### Tuning the in-plane stress of AlCuSiSe4 (I-4) by varying the biaxial strain in the (001) plane

I wanted to know at which biaxial strain in the (001) plane the in-plane stress of AlCuSiSe4 (I-4) would come to 1.0 GPa, within 0.2 GPa. This was worked out with PET-OMat-S calculations in UPET. We were able to run the calculations at -3, -1.5, +1.5 and +3 % and at no other settings.

The first setting tried was −3 %, and the result was −2.3 GPa. At this point the value was too low. From physics, more stretching needs more tensile stress. Following this, +1.5 % was run next and gave 0.9 GPa. This met the target of 1.0 GPa within the tolerance, so the search was complete.